Tuning the lattice parameter a of Ga2In3BN6 (P3m1) by pressure

Problem: find the pressure for which the lattice parameter a of Ga2In3BN6 (P3m1) equals 3.2793 Å within a tolerance of 0.0060 Å. Calculations use GFN1-xTB in tblite. Consider only 0, 2.5, 5 and 7.5 GPa, since runs at any other setting are not possible here.

The first run, at 0 GPa, gives 3.3302 Å. With the value too high, the next setting is chosen on the side indicated by the fact that pressure usually shortens the lattice parameters. This is 2.5 GPa, and the result is 3.2953 Å.

The change was in the right direction but insufficient. Continuing to 7.5 GPa gives 3.2393 Å. A linear estimate based on the last two runs gives about 3.9 GPa. At 5 GPa, the nearest available setting, the result is 3.2655 Å. The settings 2.5 GPa and 5 GPa are neighbours, and the target 3.2793 Å lies between their results, but neither result is within the tolerance. The closer of the two is 5 GPa, with 3.2655 Å. Linear interpolation between the two results reaches the target at about 3.8 GPa.